We want to find the pressure at which LuTaO4 (P-4m2) has a band gap of 2.08 eV, give or take 0.01 eV. To find it, we run PBE in ABINIT 10.8.3. We took the structures as relaxed with PBEsol and then ran the calculations on them. We can only run the calculation at a fixed set of settings, namely 0, 5, 10 and 15 GPa.

Starting at 0 GPa, the result is 2.17 eV. So the opening run was at the edge of the range, and it gave too high a value. There is no room to go further out, which means every remaining candidate is on one side. We take 5 GPa next and get 2.12 eV. A straight line through the last two results hits the target at roughly 9.0 GPa. The nearest setting to that is 10 GPa, which gives 2.08 eV. This result is within the tolerance, which ends the search.